Among 12 crystals that contain oxygen, one with an elastic constant C33 of 144.0 GPa, within 9.0 GPa, is sought. Calculations with PBEsol in VASP are run one candidate at a time.

The table below shows the volume per atom for each candidate. The values come from earlier calculations.

```
candidate  structure  volume per atom (Å³)
BAsO4            I-4                 11.61
SiO2          rutile                  7.87
YAl3O6           R-3                 10.94
ScInBi2O6        R-3                 14.28
KNa2AsO4       I-42m                 15.08
MgCdO2         I-42d                 13.88
Li2TiWO6          R3                 10.45
ZrO2        I4_1/amd                 14.22
MgZnCd2O4      P-4m2                 13.92
Mg2GeO4        P-3m1                 11.01
MgO         wurtzite                 11.83
Mg3Al2O6         R3m                 10.51
```

Earlier results for crystals that contain oxygen show a trend. Those with a larger volume per atom mostly have a lower elastic constant C33. We use this to guide the choice.

We start with SiO2, which gives 716.3 GPa. The result is above the target. The next choice is ScInBi2O6, with a larger volume per atom of 14.28 Å³. It gives 137.7 GPa. This matches the target of 144.0 GPa. The search stops with this crystal.